This search covers 11 crystals that contain aluminium. The target is a minimum direct gap of 0.437 eV, within 0.100 eV, and each candidate gets its own PBE+D4 run in CP2K. The structures were relaxed beforehand with PBEsol.

The table lists the known mean atomic mass of every candidate.

```
candidate,structure,mean atomic mass (u)
AlIn3P4,R3m,61.9
Al2Ga3As5,R3m,63.8
AlGaO3,Cm,28.9
Mg2AlTlCl8,Cmmm,47.0
Al2Ga3Sb5,R3m,87.2
Al5Sb4As,R3m,69.7
Al5Ga2InSb2As6,Pm,67.6
Al2Ga3P5,R3m,41.8
LaLuAl2O6,I-42m,46.4
AlGa3As3P,R3m,61.5
BaAlPO3F2,P-62c,35.2
```

Among crystals that contain aluminium, mean atomic mass and minimum direct gap mostly move in opposite directions: a higher mean atomic mass tends to mean a smaller minimum direct gap. This guides our choice. We calculate Mg2AlTlCl8 first and get 3.548 eV. The value is above the target. We move to a higher mean atomic mass and try Al2Ga3Sb5 (87.2 u), which gives 0.417 eV. This crystal fits, and the search is done after two runs.